Target elastic constant C11 in crystals of space group R-3m that contain nitrogen

The question is which of 9 crystals of space group R-3m that contain nitrogen reaches an elastic constant C11 of 156.02 GPa, with a tolerance of 10.00 GPa. Candidates are calculated individually with HSE06 in the unnamed plane-wave code. For each candidate, the formation energy from earlier calculations is given below.

| candidate | formation energy (eV/atom) |
|---|---|
| Hf2AlN | -1.06 |
| Sc4GaN5 | -1.68 |
| Nb2AlN | -0.68 |
| Al4GaN5 | -1.09 |
| GaIn4N5 | 0.25 |
| Ti3N2 | -1.62 |
| MgZn3C4N8 | -0.18 |
| Ca3MgC4N8 | -0.83 |
| MgSn3C4N8 | 0.11 |

The candidates are crystals of space group R-3m that contain nitrogen. For such crystals of space group R-3m that contain nitrogen, earlier results link a higher formation energy with a lower elastic constant C11 in most cases. The choice relies on this link.

The first calculation, for Ti3N2, yields an elastic constant C11 of 471.71 GPa. The result is too high, so the next candidate has a higher formation energy: MgZn3C4N8, at -0.18 eV/atom. It gives 149.82 GPa. The result matches the target of 156.02 GPa within the tolerance, so this crystal is the one sought.